### A target effective electron mass among crystals of four elements

Which of the 12 crystals of four elements has an effective electron mass of 1.542 mₑ, within 0.060 mₑ, is found by calculating candidates in turn with PBE in CP2K. The crystal structures had been relaxed with r2SCAN beforehand. The following table lists the minimum direct gap of each candidate, known from earlier calculations.

```
candidate,minimum direct gap (eV)
K2SeOF4 (Cmcm),5.22
BaZr2PbO6 (Cmcm),3.26
HfTiGe2O6 (Fm-3m),1.75
NaLaTi2O6 (P4/mmm),2.16
Al3Ga3Sb4As2 (Cm),0.43
La2TaAlO7 (Cmmm),0.72
Cd6Te4SeS (P3),0.40
K2TeOF4 (Cmcm),4.83
AlGaBN3 (P3m1),3.40
Mg3Zn2Cd3Se8 (Pm),1.20
ZrSnPb2Se6 (Cm),0.90
HfSnPb2O6 (P4/mmm),2.39
```

Among crystals of four elements, a larger minimum direct gap has mostly gone with a larger effective electron mass in earlier results. The search uses this as a guide. BaZr2PbO6 is calculated first and gives 0.627 mₑ. The value is below the target. The next candidate, K2SeOF4, has a larger minimum direct gap of 5.22 eV and yields 2.462 mₑ. Too high, so a smaller minimum direct gap is chosen: AlGaBN3, at 3.40 eV. Result: 0.407 mₑ. Linear estimate: minimum direct gap about 4.41 eV. Nearest remaining candidate: K2TeOF4, 4.83 eV. Result: 1.528 mₑ. The result is within the tolerance, so this is the crystal that was looked for.